# Dependence of the volume per atom of ReWSe4 (P-6m2) on pressure

At which pressure does ReWSe4 (P-6m2) attain a volume per atom of 18.87 Å³, to within 0.04 Å³? This was determined from PBE+D3(BJ) calculations performed with the unnamed code. Calculations are available only at the following settings: 0, 0.5, 1 and 2 GPa.

The first setting, 0 GPa, gives a value of 19.57 Å³. It is known that pressure lowers the volume per atom. As the value so far was too high, the search moved to 0.5 GPa, where the result was 19.32 Å³. A straight line through the last two runs reaches the target at about 1.40 GPa. The nearest available setting, 1 GPa, gives 19.14 Å³. Drawing a straight line through the two most recent runs gives an estimate of about 1.75 GPa. The nearest setting available is 2 GPa, which yields 18.84 Å³. The result is within the tolerance, so no further runs were required.